The task is to find the strain along [001] under uniaxial stress at which GaAs (zinc blende) has a lattice thermal conductivity at 300 K of 35.34 W/(m K), allowing a deviation of 0.20 W/(m K). To do so, we perform calculations with PBEsol in GPAW. The available settings are limited to -1.5, 0, +1.5 and +3 %, and the answer must be sought among these.

To begin with, we try +1.5 %, and the result is 35.89 W/(m K). The result exceeds the target. With only one point, the right direction is unknown, so a second calculation follows at +3 %. It gives 34.71 W/(m K). At this stage we have tried the neighbouring settings +1.5 % and +3 %. The target of 35.34 W/(m K) lies between their results, but neither falls within the tolerance, so the search stops here. The nearest result belongs to +1.5 % and equals 35.89 W/(m K). A linear estimate places the target at roughly +2.2 %.